This section records a search among 11 films that contain fluorine for one with an ionisation energy of 6.813 eV, with a tolerance of 0.100 eV. Candidates are calculated one after another with r2SCAN using VASP. Values of the mean nearest-neighbour distance for all candidates, obtained in earlier calculations, are collected in the table below.

```
candidate	crystal structure	film	mean nearest-neighbour distance (Å)
Si3F(111)	–	9 Å, H-capped, F at the surface	1.98
CaZnF4(001)	I4_1/a	8.2 Å	1.98
KAsF6(11-20)	R-3	11.1 Å	1.88
BaNiF4(010)	Cmc2_1	21.6 Å	2.09
SrBrF(100)	P4/nmm	8.3 Å	2.66
SrF2(110)	fluorite	12.2 Å	2.46
CdF2(111)	fluorite	15.6 Å	2.34
NaBiF4(11-20)	R-3m	6.0 Å	2.25
NaBiF6(001)	Fm-3m	13.0 Å	2.03
ZnF2(001)	rutile	6.3 Å	1.92
LiF(110)	rock salt	7.2 Å	1.91
```

Previous work on films that contain fluorine shows that a larger mean nearest-neighbour distance usually goes with a lower ionisation energy. Within films that contain fluorine, this serves as a guide when choosing which candidate to calculate.

Beginning with SrBrF(100), the result is 6.252 eV. The result is below the target, which points to a crystal with a smaller mean nearest-neighbour distance. CdF2(111), whose mean nearest-neighbour distance is 2.34 Å, gives 8.592 eV. The value is too high. A crystal with a larger mean nearest-neighbour distance is taken next, SrF2(110) (2.46 Å), and gives 6.819 eV. The search therefore ends here, after three runs, with this crystal as the answer.